Which of the crystals that contain holmium has the wanted volume per atom

Search among 15 crystals that contain holmium for a volume per atom of 14.27 Å³, tolerance 0.50 Å³. Each candidate run separately with PBE in VASP 6.6.1.

Table of candidates with their known mean atomic mass:

| candidate | structure | mean atomic mass (u) |
|---|---|---|
| Nd4Ho8Mn5Bi | Immm | 132.23 |
| Ho3TmMn8 | Cm | 91.94 |
| HoMn6Ge6 | P6/mmm | 71.56 |
| HoVC4 | Pbam | 43.99 |
| HoMn2AsC | Cmcm | 72.35 |
| HoCrAs | Pnma | 97.28 |
| Ho2Ga10Ni | I4/mmm | 83.52 |
| HoFeIr2C2 | P-62m | 104.87 |
| Ho3Fe4Ge4 | Immm | 91.70 |
| Tb2HoFeSn2 | Pnma | 129.34 |
| HoFeGe | Pnma | 97.80 |
| Ho4Ni2Pt5Si2 | Pbam | 139.13 |
| Ho5In2Co2Hg2 | Pbam | 143.03 |
| HoCo4Pb6 | I-42m | 149.44 |
| Ho3Ni2B3C3 | P6_3/m | 61.88 |

Among crystals that contain holmium, earlier results link a higher mean atomic mass to a larger volume per atom in most cases. The choice follows this.

Ho5In2Co2Hg2 first. Result: 22.75 Å³. Over target, so lower mean atomic mass next. Candidate Ho2Ga10Ni, mean atomic mass 83.52 u. Result: 18.74 Å³. The value is too high. With a lower mean atomic mass of 61.88 u, Ho3Ni2B3C3 is next and gives 13.02 Å³. From the last two results, a straight line points to a mean atomic mass of about 66.61 u. Ran HoMn6Ge6 (71.56 u): 14.53 Å³. This crystal is the one we wanted. Search done after four runs.